For VSi2 (P6_222), the thickness of a film with (0001) faces is sought at which the density of states near the Fermi level equals 1.11 states/eV per atom within a tolerance of 0.01 states/eV per atom. The calculations use rev-vdW-DF2 in CP2K. Before these calculations, the structures were relaxed with PBE. At settings other than 6.4, 8.5, 10.6 and 12.7 Å, no runs could be done.

The search begins at 10.6 Å, where the result is 0.91 states/eV per atom.

The value lies below the target. To establish the direction of change, a further run is made at 6.4 Å, which yields 1.11 states/eV per atom. This lies within the tolerance, and the search ends after two runs.